# Finding the pressure at which SnC (P6_3mc) reaches a given minimum direct gap

We wish to determine the pressure for which SnC (P6_3mc) has a minimum direct gap of 2.169 eV, allowing a tolerance of 0.030 eV. Each trial is a calculation with HSE06@PBE, carried out in GPAW 26.7.0. Before these calculations, the structures were relaxed with a different method, PBEsol. Calculations are available only at the following settings: 0, 3, 6 and 12 GPa.

At 0 GPa, the initial run gives 1.646 eV. The first run was placed at one end of the range of settings, and its result came out too low. Only settings on one side are left to try, so the search moves to 3 GPa, which gives 1.790 eV. Drawing a straight line through the two most recent points, we expect the target at roughly 10.9 GPa. The closest setting we can use is 12 GPa. It gives 2.148 eV. The result is within the tolerance, so the target of 2.169 eV is met and no further runs are needed.